Among 16 sheets that contain sulfur, we look for an electron affinity of 4.21 eV, within 0.07 eV, and run LAK in VASP on one candidate at a time. A relaxation with PBE+D3(BJ) precedes these calculations and fixes the structures. Each candidate already has a calculated band gap, shown in the table.

| candidate | form | band gap (eV) |
|---|---|---|
| SnSeS | 3 layers | 1.4 |
| Hf2SnSe3S3 | 2 layers | 0.9 |
| ZrHfSe2S2 | 2 layers | 1.0 |
| ZrSeS | 4 layers | 0.9 |
| HfSeS | single layer | 1.3 |
| MoS2 | turned 180°, S over Mo | 1.4 |
| SnS2 | single layer | 2.3 |
| ZrHfSeS3 | 2 layers | 1.3 |
| GeSeS | 2 layers | 0.4 |
| Sb4Se5S | 2 layers | 1.3 |
| TiSn4S10 | 2 layers | 1.2 |
| ZrSn3S8 | 2 layers | 1.4 |
| HfS3 | 2 layers | 1.7 |
| ZrHf2S6 | single layer | 1.7 |
| HfS2 | 3 layers | 1.7 |
| WS2 | parallel, S over S | 1.8 |

Earlier results for sheets that contain sulfur show that those with a larger band gap mostly have a smaller electron affinity. This guides the choice of candidates.

Our first calculation, on HfSeS, returns 4.86 eV.

Too high. The next candidate, WS2, has a larger band gap (1.8 eV) and yields 3.85 eV.

Too low. The next candidate, MoS2, has a smaller band gap (1.4 eV) and yields 4.26 eV.

With this result the search finds its crystal and stops after three runs.